We search 13 crystals of space group F-43m for one with an elastic constant C12 of 134 GPa to within 5 GPa, running MACE-MPA-0+D3(BJ) calculations in MACE 0.3.16 one candidate at a time. The table below lists the volume per atom for every candidate, taken from earlier calculations.

| candidate | volume per atom (Å³) |
|---|---|
| Zn4SiSnO8 | 10.92 |
| SiCO4 | 13.39 |
| CaSO4 | 25.43 |
| BaTaSbO6 | 14.25 |
| ZnAl4CdO8 | 10.07 |
| ZnTeO4 | 27.73 |
| Sc4ZnCdO8 | 12.51 |
| ZnIn4CdO8 | 13.59 |
| ZrMnIrGe | 15.35 |
| TiMnIrGe | 13.44 |
| ZnWO4 | 26.98 |
| MgZnAl4O8 | 9.55 |
| AlInBi2 | 34.70 |

We let earlier results for crystals of space group F-43m guide the choice. In those, the ones with a larger volume per atom mostly have a lower elastic constant C12.

We start with MgZnAl4O8, whose elastic constant C12 comes out as 161 GPa.

That is too high, so the next candidate should have a larger volume per atom: ZnIn4CdO8, with 13.59 Å³. It gives 114 GPa.

From a straight line through the last two points, the target should sit at a volume per atom of about 11.87 Å³. Sc4ZnCdO8, at 12.51 Å³, is the closest one left and gives 131 GPa.

That meets the target of 134 GPa, and this crystal is the one we were after.